Using MACE with MACE-MPA-0, a series of runs for Sr2HfRuO6 (C2/m) was made to locate the biaxial strain in the (001) plane that gives an in-plane stress of 3.5 GPa to within 0.4 GPa. Runs are restricted to -2, -1, +1 and +2 %.

The search begins at +1 %, where the result is 2.3 GPa. So far the result is too low, and more stretching needs more tensile stress. The search therefore moves to +2 %, where the value is 4.5 GPa. Although 3.5 GPa falls between the results for the neighbouring settings +1 % and +2 %, neither comes within the tolerance. Of the two, +2 % is closer, giving 4.5 GPa. Interpolating linearly between them places the target at about +1.5 %.